## Band gap of CdF2 (fluorite) as a function of pressure

For CdF2 (fluorite), the pressure is varied until the band gap lies within 0.020 eV of 3.919 eV. The band gap at each setting is calculated with rSCAN in Quantum ESPRESSO 7.5. Before the property calculations, each structure was relaxed with r2SCAN. Runs are available only at 0, 4, 8 and 12 GPa.

The search starts at 0 GPa, where the value is 3.589 eV. The starting run, at the edge of the range, returned a value below the target. This leaves settings on a single side. The run with 8 GPa follows and yields 3.817 eV. A straight line through the last two runs reaches the target at about 11.6 GPa. The nearest available setting, 12 GPa, gives 3.912 eV. The value falls inside the tolerance, and the search ends here.